A search was made for the biaxial strain in its plane at which the ionisation energy of WMoTe4 (single layer) equals 4.95 eV to within 0.01 eV, using r2SCAN as implemented in GPAW 26.7.0. Before the calculations, the structures were relaxed with PBEsol. Only the settings 0, +0.5, +1 and +2 % can be examined, as the runs are restricted to these values.

Starting at 0 %, the calculation gives 4.90 eV. With the first run placed at one end of the range of settings and its result too low, the remaining candidates all lay on one side, and the following run, at +1 %, gave 4.95 eV. That result falls within the tolerance, which brought the search to an end.